Among 10 crystals that contain oxygen, we look for one with a density of 2.31 g/cm³, within 0.06 g/cm³, calculating each candidate separately with PBE+D3 in CP2K 2026.2.

The candidates and their known values of the mean atomic mass are given below.

```
candidate  structure  mean atomic mass (u)
Li4Te6CO       P-62m                 68.45
MgZnO2           R3m                 30.42
LiHN2O6          R32                 13.20
KInCu2O4        Amm2                 43.13
In2Si2O7        C2/m                 36.16
AlAuO2          R-3m                 63.99
ZnCdSn2O4       I4mm                 59.90
Ca2SnO4         Pbam                 37.55
NaInCu2O4       Amm2                 41.11
Sr2CuI2O2     I4/mmm                 74.94
```

Among crystals that contain oxygen, a higher mean atomic mass mostly goes with a higher density, according to earlier results. The search uses this to choose the next candidate.

1. We start with AlAuO2, which gives 9.60 g/cm³.
2. To bring the value down, the search moves to a lower mean atomic mass. With 13.20 u, LiHN2O6 is chosen, and it gives 2.31 g/cm³.

That matches the target of 2.31 g/cm³, so this is the crystal that was sought.